I wanted to know at which strain along [1-100] under uniaxial stress the volume per atom of Co4Si3Ge (R3) would come to 11.668 Å³, within 0.007 Å³. This was worked out with GFN1-xTB calculations in tblite. Calculations could be done only for the settings -2, -1, 0, +1 and +2 %, and no values between or beyond these were available.

A first run was made at +1 %. It gave 11.629 Å³. At this point the value was too low. From physics, stretching a crystal usually gives it more volume. Following this, +2 % was run next and gave 11.668 Å³. This result was close enough to the target of 11.668 Å³, and the search was stopped after two runs.